For RhRu (C2), the aim is a lattice parameter a of 7.99 Å, within 0.01 Å. The question is what pressure gets there, and PBEsol calculations in SIESTA 5.4.2 answer it. Runs are possible at 0, 4, 8, 12 and 16 GPa, and at no other settings.

The first run, at 0 GPa, gives 8.08 Å. The result so far is too high, and physics points the way: pressure usually shortens the lattice parameters. Moving accordingly to 8 GPa gives 8.02 Å.

A straight line through the last two runs reaches the target at about 12.0 GPa. The nearest available setting is 12 GPa, which gives 7.99 Å. Close enough: the search is complete.

The table that follows gathers every run in this search, from first to last.

```
pressure (GPa)  a (Å)
0                8.08
8                8.02
12               7.99
```